The task is to find, among 12 films that contain indium, one with a surface energy of 0.44 J/m² within 0.04 J/m². Each candidate is calculated in turn with PET-OMat-S in UPET. Earlier calculations give the following values of mean nearest-neighbour distance for the candidates.

```
candidate             crystal structure    film  mean nearest-neighbour distance (Å)
InCo(110)                     CsCl type  13.0 Å                                2.675
InAgSn(010)                          Cm   8.5 Å                                2.912
Cs2NaInCl6(110)                   Fm-3m   7.4 Å                                2.773
Al2InAs3(100)                     I-4m2   6.2 Å                                2.514
Al3In3SbAs3P2(10-10)               P31m   6.2 Å                                2.460
In2Ir(110)                 antifluorite   4.5 Å                                2.678
Al3Ga2InN6(010)                      Cm   4.8 Å                                1.863
Ba2InBi(010)                       Amm2   5.3 Å                                3.294
ZnAlInO4(11-20)                     R3m   6.6 Å                                1.917
GaIn2Sb3(100)                      Imm2   9.0 Å                                2.754
Lu2InPd2(100)                    P4/mbm   3.8 Å                                2.696
InAg3(100)                         C2/m  10.1 Å                                2.927
```

Earlier results for films that contain indium show that those with a larger mean nearest-neighbour distance mostly have a lower surface energy. This guides the choice of the next candidate.

Candidate one, Al3In3SbAs3P2(10-10), has a surface energy of 0.52 J/m². That is too high, so a crystal with a larger mean nearest-neighbour distance comes next: InCo(110), with a mean nearest-neighbour distance of 2.675 Å. It gives 1.02 J/m². Contrary to expectation, the value for InCo(110) lies further from the target. Clearly more than mean nearest-neighbour distance matters, so the search goes on. To bring the value down, InAg3(100) is taken next, since its mean nearest-neighbour distance is larger (2.927 Å). The result is 0.56 J/m². Too high. Next is Ba2InBi(010), chosen for its larger mean nearest-neighbour distance of 3.294 Å, and it gives 0.41 J/m². Match found. The search is complete after four runs.